At which strain along [001] under uniaxial stress does the mean nearest-neighbour distance of GaAlN2 (P4/mmm) reach 2.0722 Å, within 0.0030 Å? We answer this with PET-OMAD-S calculations in UPET. Only the settings -3, -2, -1 and 0 % are available for runs.

The first run, at -2 %, gives 2.0293 Å. The current result is too low, and stretching a crystal usually moves its atoms apart. The search therefore moves to 0 % and obtains 2.0703 Å. This matches the target of 2.0722 Å within tolerance. The search stops after two runs.